### Finding the biaxial strain in the (001) plane that gives ZrTi2Pb3O9 (P4mm) a chosen minimum direct gap

The question is which biaxial strain in the (001) plane gives ZrTi2Pb3O9 (P4mm) a minimum direct gap of 2.36 eV, with a tolerance of 0.03 eV. Runs with PBE in CP2K 2026.2 settle it. Before these calculations, we relax the crystal structures with PBEsol. The calculations cover only the settings -2, -1, 0, +1 and +2 %.

We begin at +1 % and obtain 1.79 eV. The value falls short of the target, and one point alone gives no direction. We therefore run at 0 % and find 1.92 eV. The last step goes the right way but not far enough, so we move on to -2 %. It gives 2.35 eV. Here the result reaches the target of 2.36 eV within the tolerance, and the search ends.